## Pb2SeS (R-3m): locating the pressure that yields a chosen lattice parameter a

The aim is to find the pressure that brings the lattice parameter a of Pb2SeS (R-3m) to 4.1771 Å, within a tolerance of 0.0050 Å. The calculations are carried out with PBEsol in VASP. No settings other than 0, 1.5, 3 and 4.5 GPa could be computed in this series.

Starting at 4.5 GPa, the calculation yielded 4.1488 Å. The present result is too low, and because pressure usually shortens the lattice parameters, the appropriate side of the range is clear. The next run, at 1.5 GPa, returned 4.2091 Å.

A linear estimate from the last two results places the target near 3.1 GPa. The run at 3 GPa, the closest setting available, gave 4.1775 Å. The target is thus met within the tolerance, and the search concludes.

The following table lists the runs in the order of their execution.

\begin{tabular}{lr}
\hline
pressure (GPa) & a (Å) \\
\hline
4.5 & 4.1488 \\
1.5 & 4.2091 \\
3 & 4.1775 \\
\hline
\end{tabular}